At which biaxial strain in the (001) plane does MgZnCd4Te6 (Cm) have a mean nearest-neighbour distance of 2.763 Å, within 0.001 Å? We answer this question with r2SCAN calculations in the unnamed plane-wave code. The calculations are possible at -0.5, 0, +0.5 and +1 % and at no other setting.

The first run, at 0 %, gives 2.768 Å. So far the result is too high. We know that stretching a crystal usually moves its atoms apart. This points to -0.5 %, which yields 2.763 Å. The result falls within the tolerance, so no further run is needed.